Target: a lattice parameter c of 8.19 Å for V2O3 (R-3m), within 0.08 Å. The pressure is varied in PBEsol runs with VASP. Settings are limited to 0, 2, 4 and 8 GPa.

First run at 0 GPa: 8.67 Å.

The value so far is too high. Since pressure usually shortens the lattice parameters, the next run uses 2 GPa, which gives 8.21 Å. This meets the target of 8.19 Å within tolerance, and no further runs are needed.